To find which of 12 crystals that contain zinc has a band gap of 2.974 eV within 0.100 eV, I calculated the band gap for one candidate at a time with PBE in Quantum ESPRESSO 7.5. Before these calculations, the structures had been relaxed with a different method, PBEsol. The mean atomic mass of each candidate, known in advance, is listed here.

```json
[
  {"candidate": "MgZnHF3", "structure": "Cmcm", "mean atomic mass (u)": 25},
  {"candidate": "ZnHgO2", "structure": "P3m1", "mean atomic mass (u)": 74},
  {"candidate": "ZnGeN2", "structure": "Pna2_1", "mean atomic mass (u)": 42},
  {"candidate": "YTaZnRe", "structure": "F-43m", "mean atomic mass (u)": 130},
  {"candidate": "HfTaZnRe", "structure": "F-43m", "mean atomic mass (u)": 153},
  {"candidate": "ZnCo2Ni", "structure": "P4/mmm", "mean atomic mass (u)": 60},
  {"candidate": "Zn2CdSnO4", "structure": "Pm", "mean atomic mass (u)": 53},
  {"candidate": "Mg5ZnO6", "structure": "Cmmm", "mean atomic mass (u)": 24},
  {"candidate": "Ba2ZnTeO6", "structure": "Fm-3m", "mean atomic mass (u)": 56},
  {"candidate": "MgZnCd2Te4", "structure": "I-4", "mean atomic mass (u)": 103},
  {"candidate": "ZnAlInO4", "structure": "R3m", "mean atomic mass (u)": 39},
  {"candidate": "ZnCdTeSe", "structure": "P3m1", "mean atomic mass (u)": 96}
]
```

For crystals that contain zinc, previous results suggest that the mean atomic mass and the band gap tend to move in opposite directions. So a candidate with a higher mean atomic mass is likely to have a smaller band gap. First up is ZnHgO2, with a band gap of 0.000 eV. Too low. A lower mean atomic mass should help, so Mg5ZnO6 is next, with a mean atomic mass of 24 u, and it gives 2.936 eV. So this crystal is the one, found after two runs.